# Setting the mean nearest-neighbour distance of B6O (R-3m) by varying the strain along [1-100] under uniaxial stress

Our question concerns B6O (R-3m): which strain along [1-100] under uniaxial stress yields a mean nearest-neighbour distance of 1.5808 Å within 0.0007 Å? We proceed by running r2SCAN+rVV10 calculations in VASP 6.6.1. Calculations are available only at -1.6, -0.8, 0, +0.8 and +1.6 %, so the answer has to be one of these settings.

The first run, at 0 %, gives 1.5748 Å. At present the result is too low. We know that stretching a crystal usually moves its atoms apart, and this points towards +0.8 %. That setting gives 1.5779 Å. A straight line through the last two runs reaches the target at about +1.55 %. The nearest available setting is +1.6 %, which gives 1.5812 Å. This is within the tolerance, so the search ends here.